The aim is to find the biaxial strain in the (11-20) plane at which the strain normal to the plane of Y3Sc2GaN6 (P3m1) reaches -0.5 %, to within 0.1 %. The strain normal to the plane is calculated with PBEsol in VASP. Calculations are available only at the following settings: -1.6, -0.8, +0.8 and +1.6 %.

The first run, at -0.8 %, gives 0.5 %.
Because a crystal that is stretched in a plane usually gets thinner across it, a value that is too high points the search towards +0.8 %, where the result is -0.5 %.
This meets the target: at +0.8 % the value is -0.5 %.